At what share of Be replaced by Cd does the volume per atom of BeSe (zinc blende) reach 18.27 Å³, to within 0.60 Å³? In this example we answer that question with PET-OMat-S+D3(BJ) calculations in UPET. Runs are possible at 0, 25, 50, 75 and 100 %, and at no other settings in between or beyond these.

At 0 %, the first run comes out at 16.68 Å³. Because the first run was already at an extreme setting and came out too low, only settings in the other direction remain. We therefore move to 50 %, which gives 22.05 Å³. A straight line through the last two runs reaches the target at about 15 %. The nearest setting available is 25 %, which gives 19.45 Å³. Between the neighbouring settings 0 % and 25 %, the result passes the target of 18.27 Å³, yet neither lands within the tolerance. The search therefore ends without a match. The nearest result is 19.45 Å³, for 25 %, and interpolating in a straight line puts the target at about 14 %.